## Tuning the minimum direct gap of AlGa7P8 (P-4m2) by biaxial strain in the (001) plane

We seek the biaxial strain in the (001) plane that brings the minimum direct gap of AlGa7P8 (P-4m2) to 1.50 eV, within 0.01 eV, using PBEsol calculations in VASP 6.6.1. Only the settings -2.4, -1.2, 0, +1.2 and +2.4 % are available for calculation.

First result, at +1.2 %, is 1.28 eV.
Since the value is too low and one run cannot show the direction, the next run is at +2.4 %. It gives 1.11 eV.
The last two runs, joined by a straight line, put the target near -0.4 %. Run at 0 %, the closest available: 1.43 eV.
Not yet at the target, though moving toward it. Run at -1.2 %: 1.47 eV.
A straight line through the last two runs reaches the target at about -2.1 %. The nearest available setting is -2.4 %, which gives 1.50 eV.
The result lies within the tolerance around the target 1.50 eV. The search stops after five runs.